The search is for a crystal among 12 crystals that contain germanium whose band gap is 3.30 eV within 0.20 eV. Calculations with GLLB-SC in GPAW 26.7.0 are done for one candidate at a time. All structures were relaxed with PBEsol before these calculations were carried out.

For each candidate, the mean atomic mass is already available:

| candidate | structure | mean atomic mass (u) |
|---|---|---|
| Si3GeO8 | P-4 | 23.74 |
| Si3Ge | C2/m | 39.22 |
| ZrGeO4 | Cmmm | 37.98 |
| CdGePbS4 | I-4 | 74.35 |
| CdGePbTe4 | I-4 | 128.95 |
| Zn4SiGeO8 | I-4 | 35.02 |
| HfGe3O8 | Immm | 43.70 |
| Ge2SiN4 | Imma | 32.77 |
| Si3Ge | Pmn2_1 | 39.22 |
| SiGe5N8 | I-4 | 35.95 |
| Ge3N4 | P31c | 39.13 |
| ScAuGe | half-Heusler | 104.85 |

The choice was guided by a trend seen in earlier results for crystals that contain germanium: a higher mean atomic mass mostly comes with a smaller band gap. A first calculation for ScAuGe yields 0.27 eV. This is too low, so a crystal with a lower mean atomic mass is taken next: CdGePbS4, with a mean atomic mass of 74.35 u. It gives 3.39 eV. This crystal meets the tolerance and is the one that was looked for.